I looked for a crystal among 10 crystals of space group P31m with a longitudinal speed of sound of 9.839 km/s, give or take 0.200 km/s. Each candidate was calculated in turn with PET-OMAD-S+D3(BJ) in UPET.

I collected the mean nearest-neighbour distance of the candidates from earlier calculations in this table:

| candidate | mean nearest-neighbour distance (Å) |
|---|---|
| In6Sb2AsP3 | 2.578 |
| Si5SnC6 | 1.894 |
| Zn3Cd2HgTe3Se3 | 2.555 |
| In6SbAs2P3 | 2.563 |
| In6Sb2As3P | 2.601 |
| In6SbAs3P2 | 2.575 |
| Si5PbC6 | 1.901 |
| Ge5SnC6 | 1.978 |
| GeSn5C6 | 2.077 |
| ZrSi5C6 | 1.886 |

In earlier results for crystals of space group P31m, the longitudinal speed of sound is mostly lower when the mean nearest-neighbour distance is larger. This trend guides the choice. I began with Ge5SnC6 and got 7.494 km/s. Since the result is below the target, I picked Si5SnC6, with a smaller mean nearest-neighbour distance of 1.894 Å. Its result is 9.972 km/s. This is the crystal I was looking for, so the search ends here.